Exercise: at which share of Au replaced by Co does the density of states near the Fermi level of Au (fcc) reach 0.454 states/eV per atom, within 0.020 states/eV per atom? We answer this with PBEsol calculations in GPAW. Consider only 0, 3.7, 6.25 and 12.5 %, since runs at any other setting are not possible here.

Start with 3.7 %. The result is 0.358 states/eV per atom. The result falls short of the target. With only one run the direction is unknown, so we calculate at 0 % as well and obtain 0.237 states/eV per atom. From the last two runs, a linear estimate gives 6.6 %. The run at the nearest setting, 6.25 %, yields 0.450 states/eV per atom. Since this agrees with the target 0.454 states/eV per atom within the tolerance, the search stops here.